The task was to identify which of 11 crystals of space group R3m has an effective hole mass of 0.17 mₑ within 0.02 mₑ. The effective hole mass was computed successively for individual candidates with PBEsol in VASP 6.6.1. The minimum direct gap of each candidate, known from earlier calculations, is listed in the following table.

| candidate | minimum direct gap (eV) |
|---|---|
| Al4InSb5 | 0.831 |
| SiGeSn2O8 | 2.367 |
| LiAsSe2 | 1.200 |
| LaInTeO | 1.615 |
| Zn4PbSe5 | 1.124 |
| Al2Ga5As4P3 | 1.014 |
| YInSeO | 1.959 |
| Mg4HgS5 | 1.288 |
| Al2GaInBN5 | 1.058 |
| Zn3Be2Se4S | 1.978 |
| LiSbSO | 1.985 |

Earlier results establish a tendency within crystals of space group R3m: those with a larger minimum direct gap mostly have a larger effective hole mass. The candidates were chosen with this in mind.

1. The search started with SiGeSn2O8, whose effective hole mass comes out as 2.81 mₑ.
2. With the value above the target, the search moved to Al4InSb5, a crystal with a smaller minimum direct gap (0.831 eV), which gives 0.16 mₑ.

This agrees with the target of 0.17 mₑ within the tolerance, so this crystal is the one sought, identified after two runs.